Problem: find the biaxial strain in the (100) plane for which the calculated minimum direct gap of Si2GeSn3N8 (Pm) lies within 0.007 eV of 3.252 eV. Method: PBE0@PBE, in GPAW. The crystal structures used here had been relaxed beforehand with r2SCAN. Only the following settings are available for runs: -0.75, 0, +0.75 and +1.5 %.

Starting at 0 %, we find 3.271 eV. The first value lies above the target. To learn which way to move, we add a run at +1.5 %, giving 3.188 eV. We now know the target lies between 0 % and +1.5 %. So we choose +0.75 % and obtain 3.236 eV. The available settings 0 % and +0.75 % are neighbours, and the target of 3.252 eV lies between their results, yet neither result is within the tolerance. The closest of the two is +0.75 %, with 3.236 eV. A straight line between the two results reaches the target at about +0.41 %.